### Finding the pressure that gives Ti2NiPdSi4 (Pm) its wanted density

The aim is to find the pressure at which Ti2NiPdSi4 (Pm) attains a density of 5.450 g/cm³, to within 0.010 g/cm³. Calculations with PET-OMat-S in UPET provide the answer. We restrict the runs to 0, 1.5, 3 and 4.5 GPa, and no intermediate settings are computed.

We begin at 0 GPa and obtain 5.424 g/cm³.
The search now has a value that is too low. Because pressure raises the density, it turns to 3 GPa, and this run produces 5.535 g/cm³.
The target lies between the results at 0 GPa and 3 GPa, so the next run is at 1.5 GPa, between them. It gives 5.481 g/cm³.
No available setting meets the target. The target of 5.450 g/cm³ lies between the results for 0 GPa and 1.5 GPa, which are neighbours, and 0 GPa comes closest with 5.424 g/cm³. Linear interpolation between them places the target near 0.7 GPa.